The question is: what biaxial strain in the (001) plane brings the strain normal to the plane of Al3In3Co2Au2 (Pm) to 1.78 %, to within 0.30 %? The calculations use PBE in VASP. For this question, the set of allowed settings is fixed: -2.4, -1.2, +1.2 and +2.4 %.

The first run, at +2.4 %, gives −2.55 %. The next run uses −1.2 % and gives 1.59 %. This choice follows from two facts: the value so far is too low, and a crystal that is stretched in a plane usually gets thinner across it. This lies within the tolerance around the target, and the search is complete after two runs.